At what pressure is the minimum direct gap of Cu2O (Pn-3m) equal to 0.544 eV, within 0.007 eV? We settle this with revPBE calculations in VASP. Keep in mind that the runs are limited to 0, 2.5, 5 and 7.5 GPa.

At 0 GPa, the first result is 0.413 eV. We started at the edge of the range and landed too low. From here the search can only go one way, so we try 5 GPa. This gives 0.503 eV. A straight line through the last two runs reaches the target at about 7.3 GPa. The nearest available setting is 7.5 GPa, and it gives 0.545 eV. This is within the tolerance, and no further runs are needed.